### Searching crystals of space group Pmm2 that contain oxygen for a given effective electron mass

The task is to find, among 8 crystals of space group Pmm2 that contain oxygen, one whose effective electron mass is 0.36 mₑ to within 0.03 mₑ. Each candidate is calculated separately with mBJ in VASP 6.6.1. The geometry of each crystal was taken from a previous relaxation with PBE. From earlier calculations we know the minimum direct gap of each candidate. These values are collected below.

| candidate | minimum direct gap (eV) |
|---|---|
| SrZr2PbO6 | 4.413 |
| TaSn2BiO6 | 2.822 |
| Zr2HfGeO8 | 2.238 |
| Ba2TaBiO6 | 3.246 |
| ZrGeSn2O8 | 2.275 |
| Zr2HfSiO8 | 3.045 |
| SrSn2PbO6 | 2.973 |
| Ba2ZrTiO6 | 3.583 |

The choice is guided by earlier results for crystals of space group Pmm2 that contain oxygen, in which a larger minimum direct gap mostly comes with a larger effective electron mass.

We begin with Ba2ZrTiO6. Its effective electron mass comes out as 1.04 mₑ. This is too high, so the next candidate should have a smaller minimum direct gap: ZrGeSn2O8, with 2.275 eV. It gives 0.35 mₑ. Its value matches the target of 0.36 mₑ within the tolerance, and the search stops after two runs.